This entry records a search for the pressure at which Si3Ge4Sn (Amm2) has a lattice parameter b of 8.080 Å, to within 0.007 Å. All runs use PBE in GPAW. It should be recorded that runs were possible at 0, 1, 2, 3 and 4 GPa and at no other settings.

At 0 GPa, the result was 8.152 Å. Since the value so far is too high and pressure usually shortens the lattice parameters, the search continued with 1 GPa. This run gave 8.114 Å. According to a linear estimate based on the last two runs, the target lies at about 1.9 GPa. The nearest possible setting is 2 GPa, and it gave 8.076 Å. The result agrees with the target of 8.080 Å within the tolerance, so no further runs are needed. The search took three runs.

A complete record of the runs, arranged in the order in which they were performed, is given below.

```
pressure (GPa)  b (Å)
0               8.152
1               8.114
2               8.076
```